Question: at which biaxial strain in the (110) plane does the mean nearest-neighbour distance of TiO2 (rutile) reach 1.974 Å, within 0.002 Å? Calculations with PET-OMat-S in UPET are used to answer it. Runs are available only at -1.2, 0, +1.2 and +2.4 %.

Starting at 0 % yields 1.962 Å. The value so far is too low. Since stretching a crystal usually moves its atoms apart, the next run moves to +1.2 %, which gives 1.975 Å.

That is within tolerance of the target, so the search stops here. Between the runs, interpolation puts exactly 1.974 Å at about +1.11 %.